The target is a density of 3.75 g/cm³ for NaYS2 (R-3m), within 0.04 g/cm³. To find the share of S replaced by Se that gives it, runs with r2SCAN in the unnamed code were made. For this search, the permitted settings are 0, 33.3, 50, 83.3 and 100 % and no others.

A first run at 100 % results in 4.38 g/cm³. Because the opening run already used the outermost setting and came out too high, the search could move in one direction only. The next run used 50 %, with the result 3.84 g/cm³. Moving further in the same direction, to 33.3 %, yields 3.64 g/cm³. Although 3.75 g/cm³ lies between the results for 33.3 % and 50 %, two neighbouring settings, neither is within the tolerance, and the search stops without a match. The nearer is 50 %, giving 3.84 g/cm³. Linear interpolation between them reaches the target at about 42 %.